# Screening crystals of space group Cmmm that contain tungsten by their density of states near the Fermi level

We wish to identify which of 13 crystals of space group Cmmm that contain tungsten comes within 0.04 states/eV per atom of a density of states near the Fermi level of 1.31 states/eV per atom. Each candidate is calculated separately in VASP 6.6.1 with LDA. Earlier calculations have already given the volume per atom of every candidate. These values are collected in the following table.

<table>
<tr><th>candidate</th><th>volume per atom (Å³)</th></tr>
<tr><td>NbWO4</td><td>11.145</td></tr>
<tr><td>InWO4</td><td>11.815</td></tr>
<tr><td>NbW5</td><td>15.736</td></tr>
<tr><td>ZrW</td><td>17.553</td></tr>
<tr><td>W3Mo</td><td>15.421</td></tr>
<tr><td>WSiO4</td><td>9.221</td></tr>
<tr><td>IrWO4</td><td>10.806</td></tr>
<tr><td>TaWMo4</td><td>15.457</td></tr>
<tr><td>TaV2W3</td><td>14.811</td></tr>
<tr><td>TiW</td><td>15.274</td></tr>
<tr><td>W2SiGe</td><td>14.641</td></tr>
<tr><td>Zr2W</td><td>18.947</td></tr>
<tr><td>Al2W</td><td>14.672</td></tr>
</table>

Earlier results for crystals of space group Cmmm that contain tungsten show that those with a larger volume per atom mostly have a higher density of states near the Fermi level. We use this trend to guide our choice. The first candidate is InWO4, with a calculated density of states near the Fermi level of 0.23 states/eV per atom. This is too low, so we next choose a crystal with a larger volume per atom: Zr2W, whose volume per atom is 18.947 Å³. It gives 1.29 states/eV per atom. Since the value lies within the tolerance, this is the crystal we set out to find. In total the search required two runs.